### Finding a crystal with a target band gap among crystals of three elements

The aim was to find, among 16 crystals of three elements, a crystal whose band gap is 5.986 eV to within 0.200 eV. Each candidate was calculated separately using HSE06+D3(BJ) in the unnamed plane-wave code. The crystal structures had been relaxed with PBEsol before these calculations. Below, the candidates are listed with their mean atomic mass, known in advance.

| candidate | structure | mean atomic mass (u) |
|---|---|---|
| ZnBeS2 | R3m | 35 |
| Ga3In2As5 | C2 | 81 |
| TiSiO4 | F-43m | 23 |
| ScNbO4 | P-4m2 | 34 |
| MoTeS | F-43m | 85 |
| Cd4HgS5 | Imm2 | 81 |
| YScO3 | R-3c | 36 |
| GeSn2N4 | Pm | 52 |
| ZrHfO4 | P-4m2 | 56 |
| CuAgBr2 | R-3m | 83 |
| TaNbO5 | Pm | 51 |
| Sc3GaN4 | R-3m | 33 |
| Zr4Sb4C | I4/mmm | 96 |
| K2WCl6 | Fm-3m | 53 |
| Lu3InN4 | C2/m | 87 |
| Al5InN6 | P31m | 28 |

The choice of the next candidate is guided by earlier results for crystals of three elements, in which a higher mean atomic mass mostly coincided with a smaller band gap.

For the first candidate, Cd4HgS5, the band gap comes out as 1.757 eV.

That is too low, so the next candidate should have a lower mean atomic mass: Al5InN6, at 28 u. It gave 4.369 eV.

The value is too low. Moving to a lower mean atomic mass, the next candidate was TiSiO4, with 23 u, and it gave 5.878 eV.

This crystal is accordingly the one that was being looked for, and no further candidates need to be examined.